### Search for a maximum zone-centre phonon frequency without LO shift target among crystals that contain boron

Problem: which of 11 crystals that contain boron has a maximum zone-centre phonon frequency without LO shift of 1095.15 cm⁻¹ within 30.00 cm⁻¹? The maximum zone-centre phonon frequency without LO shift is calculated one candidate at a time with MACE-MPA-0 in MACE 0.3.16.

Known mean atomic mass of the candidates:

| candidate | structure | mean atomic mass (u) |
|---|---|---|
| Sc4In2BN7 | I4mm | 37 |
| AlGa2BSb4 | Cm | 83 |
| MnCr2B2 | P4/mbm | 36 |
| CaHfB4C4 | P4/m | 31 |
| CoNi2B3 | Cmcm | 35 |
| GaB2P3 | P3m1 | 31 |
| MgTiB2O6 | R-3 | 19 |
| ErCoAgB2 | I-4m2 | 71 |
| FeNiW4B4 | C2/m | 89 |
| TaVB2 | P-6m2 | 63 |
| HfMoB4 | Pmmm | 53 |

Earlier results for crystals that contain boron show that those with a higher mean atomic mass mostly have a lower maximum zone-centre phonon frequency without LO shift. This guides the choice of the next candidate.

CaHfB4C4 is calculated first. Its maximum zone-centre phonon frequency without LO shift is 1347.35 cm⁻¹.

The value is above the target, which calls for a higher mean atomic mass. HfMoB4, at 53 u, gives 820.35 cm⁻¹.

A straight line through the last two results puts the target at a mean atomic mass of about 42 u. Of the crystals left, Sc4In2BN7 comes nearest, with 37 u, and gives 1082.20 cm⁻¹.

This is the crystal sought. The search is complete after three runs.